## Looking through crystals that contain silicon for a given density

I am looking for a crystal among 13 crystals that contain silicon whose density is 12.98 g/cm³, within 0.40 g/cm³. Each candidate is calculated in turn with PBEsol in GPAW 26.7.0.

Here is the mean atomic mass of each candidate, known beforehand.

```
candidate	structure	mean atomic mass (u)
Zr2SiGe	C2/m	70.8
Si5Ge4C	Imm2	44.3
Si3Ge3SnC	Cm	54.1
Pt4Si3Ge	R3m	117.2
TiSiSnC	Pmn2_1	51.7
PtIrSi2	Pmn2_1	110.9
TaNiSi	half-Heusler	89.2
CaSi	Cmcm	34.1
Co3SiGe	Cmcm	55.5
CoNi3Si2	Pmc2_1	48.5
Ru4Si3Ge	R3	70.1
Na4TiSiF12	R-3m	22.0
SiO2	P2_13	20.0
```

Among crystals that contain silicon, the mean atomic mass and the density have mostly risen together in earlier results: where the mean atomic mass is higher, the density is usually higher. The search uses this as a guide.

1. I start with Ru4Si3Ge, which gives 8.81 g/cm³.
2. The value falls short, so I move to PtIrSi2, where the mean atomic mass is higher (110.9 u). It gives 12.70 g/cm³.

With this, the crystal that meets the target of 12.98 g/cm³ is found, and the search ends.